One by one, 13 crystals of three elements are calculated with r2SCAN+D3(BJ) in the unnamed code, with the goal of finding a band gap of 3.322 eV within 0.200 eV. Earlier calculations provide the mean nearest-neighbour distance for all of the candidates, summarised in the table that follows.

```
candidate           mean nearest-neighbour distance (Å)
TaNbS4 (P2/m)                                     2.463
Ga2CdAs2 (Cmmm)                                   2.626
NaTaO3 (R-3)                                      1.996
Ba2GeO4 (I4/mmm)                                  2.149
H4C8N (P-1)                                       1.170
BiTeS2 (C2)                                       2.576
TaMoSe4 (P-6m2)                                   2.559
Ba2SiO4 (I4/mmm)                                  2.065
WMoS4 (P-3m1)                                     2.402
Sc4C3N (Pm-3m)                                    2.307
YTaO4 (P2/c)                                      1.971
MgBi2O6 (P4_2/mnm)                                2.079
InCuAg2 (P-6m2)                                   2.739
```

Within crystals of three elements, earlier results link a larger mean nearest-neighbour distance to a smaller band gap in most cases, which offers a guide for the search.

For TaMoSe4, the first candidate, the calculated band gap is 0.000 eV. This is too low, so a crystal with a smaller mean nearest-neighbour distance is chosen next: YTaO4, with a mean nearest-neighbour distance of 1.971 Å. It gives 4.588 eV. A linear estimate from the last two results suggests a mean nearest-neighbour distance near 2.133 Å. The closest remaining candidate is Ba2GeO4, with 2.149 Å, which yields 3.204 eV. That crystal meets the target within the tolerance, so the search concludes here, having taken three runs.